Goal: the biaxial strain in the (100) plane that brings the volume per atom of FeCoPt (C2/m) to 12.56 Å³, within 0.02 Å³. Each run is a calculation with LDA in SIESTA. The calculations can be set up at 0, +1, +2 and +3 %, and at no other settings.

At +2 % the result is 12.42 Å³.

The value so far is too low. Since stretching a crystal usually gives it more volume, the next run moves to +3 %, which gives 12.57 Å³.

That meets the target: at +3 % the value is 12.57 Å³, close enough to 12.56 Å³. The search took two runs.

Interpolated between the runs, 12.56 Å³ exactly corresponds to roughly +2.93 %.